# Share of Sr replaced by Ba at which SrNbO3 (cubic perovskite) attains the wanted lattice parameter c

At which share of Sr replaced by Ba does the lattice parameter c of SrNbO3 (cubic perovskite) come to 7.144 Å, within 0.006 Å? This is answered by MACE-MPA-0 calculations carried out in MACE. Results can be obtained at 0, 33.3, 66.7 and 100 % and at no intermediate or additional settings.

The first run, at 33.3 %, gives 7.099 Å. This is too low, and the direction is not yet known, so a second run is made at 100 %. It gives 7.190 Å.

A straight line through the last two runs reaches the target at about 66 %. The nearest available setting is 66.7 %, which gives 7.140 Å. This result lies within the tolerance of the target value, so no further runs were made.

All runs described above are listed below in the order in which they were made.

| share replaced (%) | c (Å) |
|---|---|
| 33.3 | 7.099 |
| 100 | 7.190 |
| 66.7 | 7.140 |